**Selecting from films with (11-20) faces by their electron affinities**

The search concerns 11 films with (11-20) faces, and the goal is an electron affinity of 4.302 eV, within 0.030 eV. With WC in PySCF, the candidates are calculated one at a time. For the structures themselves, a prior relaxation with PBE was used. Earlier calculations give the band gap of each candidate, as listed in the following table.

| candidate | crystal structure | film | band gap (eV) |
|---|---|---|---|
| InP(11-20) | wurtzite | 8.4 Å | 1.4 |
| AlInSbP(11-20) | P3m1 | 8.5 Å | 0.9 |
| AlInP2(11-20) | R3m | 4.0 Å | 2.1 |
| Al5B5As8P2(11-20) | – | 9 Å, P at the surface | 0.3 |
| CsKBr2(11-20) | R-3m | 7.4 Å | 3.5 |
| Cd2TeSe(11-20) | P3m1 | 9.1 Å | 1.5 |
| Hg2TeSe(11-20) | P3m1 | 9.1 Å | 0.8 |
| Al5B5Sb2As8(11-20) | – | 9 Å, Sb at the surface | 0.4 |
| Al2In2SbP3(11-20) | – | 8 Å, Sb at the surface | 1.3 |
| AlBAs2(11-20) | – | 9 Å, As at the surface | 0.4 |
| InBP2(11-20) | P3m1 | 7.3 Å | 0.6 |

Previous results for films with (11-20) faces indicate that a larger band gap mostly comes with a smaller electron affinity. Candidates are chosen with this in mind.

The first candidate is Al5B5Sb2As8(11-20), whose electron affinity comes out at 4.381 eV. Above the target as it is, this result calls for a crystal with a larger band gap. The choice falls on InBP2(11-20), with 0.6 eV, which gives 4.318 eV. This crystal is the one sought, and the search ends after two runs.